We look for the pressure that brings the lattice parameter a of KNbCu2Se4 (Ama2) to 7.514 Å, within 0.020 Å, using PET-OMat-S calculations in UPET 0.3.1. Only the settings 0, 1, 2 and 4 GPa are available for runs.

The first run, at 0 GPa, gives 7.754 Å. 1 GPa is chosen next, because the value is too high and pressure usually shortens the lattice parameters. It gives 7.625 Å. A straight line through the last two runs reaches the target at about 1.9 GPa. The nearest available setting is 2 GPa, which gives 7.519 Å. With 7.519 Å, the setting 2 GPa meets the target of 7.514 Å.